Which of 10 crystals that contain lutetium has a formation energy of -1.6554 eV/atom, within 0.1000 eV/atom? To answer this, I calculated the formation energy of one candidate after another with RPBE in VASP.

From earlier calculations, I have the following values of mean nearest-neighbour distance for the candidates.

| candidate | structure | mean nearest-neighbour distance (Å) |
|---|---|---|
| LuYIr6BC3 | P-6m2 | 2.3571 |
| LaLuAl2O6 | R32 | 2.0067 |
| Na2LaLuO4 | I-4m2 | 2.3254 |
| LuYIr6B4 | P6/mmm | 2.3887 |
| LuTaO4 | P-4m2 | 2.0819 |
| LuYIr6C4 | P6/mmm | 2.3652 |
| LuYIr6B2C2 | P-6m2 | 2.3766 |
| LaLu2YO6 | P4/mmm | 2.2865 |
| LuYIr6B3C | P-6m2 | 2.3704 |
| LuScN2 | P4/mmm | 2.3369 |

In earlier results for crystals that contain lutetium, the ones whose mean nearest-neighbour distance is larger mostly have a formation energy that is higher. This trend, which I apply only within crystals that contain lutetium, guided the choice. For the first candidate, LuYIr6BC3, the calculation gives -0.0965 eV/atom. Because this is too high, I picked LaLu2YO6 next, with a smaller mean nearest-neighbour distance (2.2865 Å). The calculation yields -2.8938 eV/atom. From a linear estimate based on the last two results, the target corresponds to a mean nearest-neighbour distance near 2.3178 Å. The closest remaining candidate is Na2LaLuO4, with 2.3254 Å. Its result is -2.6239 eV/atom. To raise the result, I turned to LuScN2, which has a larger mean nearest-neighbour distance of 2.3369 Å. Its result is -1.6931 eV/atom. That is within the tolerance of the target, and I stopped the search at this crystal.